Which biaxial strain in the (001) plane brings the c-axis lattice thermal conductivity at 300 K of Ga3P2N (I-4m2) to 18.2 W/(m K), within 0.4 W/(m K)? PET-OMat-S calculations in UPET give the answer. Runs are possible only at -0.75, 0, +0.75 and +1.5 %.

Starting at 0 % gives 24.4 W/(m K). That is too high, and one run does not show which way to go, so a second run follows at -0.75 %: 27.3 W/(m K). From the last two runs, a straight line points to about +1.60 %. Running at the nearest setting, +1.5 %, gives 18.4 W/(m K). The result is within tolerance, which ends the search after three runs.